# Searching films with (11-20) faces for a chosen electron affinity

Which of 14 films with (11-20) faces has an electron affinity of 4.16 eV, within 0.10 eV? To find out, we calculate the electron affinity with PBEsol in Quantum ESPRESSO 7.5, one candidate at a time.

The table below collects the band gap of each candidate, taken from earlier calculations.

```
candidate	crystal structure	film	band gap (eV)
CaLiAlF6(11-20)	P312	5.0 Å	6.3
Al3As2P(11-20)	P3m1	9.9 Å	0.7
GaIn2As2P(11-20)	P3m1	4.2 Å	1.6
HgGeSb2(11-20)	R3m	4.5 Å	0.4
Cd4HgTe5(11-20)	R3m	9.2 Å	1.2
K5Br2Cl3(11-20)	R-3m	6.8 Å	3.9
ZnTe(11-20)	wurtzite	8.6 Å	2.1
ZnCdSeS(11-20)	R3m	8.1 Å	1.7
AlGaHgO4(11-20)	R3m	7.8 Å	1.3
Cd2PI(11-20)	P3m1	4.3 Å	2.3
CdSnTe2(11-20)	R-3m	4.4 Å	0.8
CaLiGaAs2(11-20)	P3m1	4.2 Å	1.4
GaInBiSb(11-20)	R3m	4.5 Å	0.9
Zn3Cd2Te2S3(11-20)	R3m	8.2 Å	1.6
```

Earlier results for films with (11-20) faces offer a useful guide: those with a larger band gap mostly have a smaller electron affinity. We start with GaInBiSb(11-20), which comes out at 3.78 eV. The result is below the target, so we turn to a crystal with a smaller band gap, namely HgGeSb2(11-20) (0.4 eV), which gives 4.41 eV. The last two results, joined by a straight line, reach the target at a band gap of about 0.6 eV. Among the remaining crystals, Al3As2P(11-20) is nearest with 0.7 eV, giving 4.70 eV. The result for Al3As2P(11-20) moved away from the target, against the rule of thumb, so the band gap is not all that counts. The search goes on. Since the value is too high, the search moves to a larger band gap: CdSnTe2(11-20) (0.8 eV), giving 4.14 eV. So this is the crystal we set out to find, and it took four runs to get there.